We look for the strain along [001] under uniaxial stress that brings the density of TiN (rock salt) to 5.39 g/cm³, with a tolerance of 0.01 g/cm³. Each run uses PW91 in VASP 6.6.1. For this task, you pick your runs from -2, -1, 0, +1 and +2 % and from nothing else.

At 0 %, the first calculation yields 5.35 g/cm³. The current value is too low. From physics we know that stretching a crystal usually lowers its density, so -1 % is the sensible next choice. It yields 5.39 g/cm³. With this result the search is complete.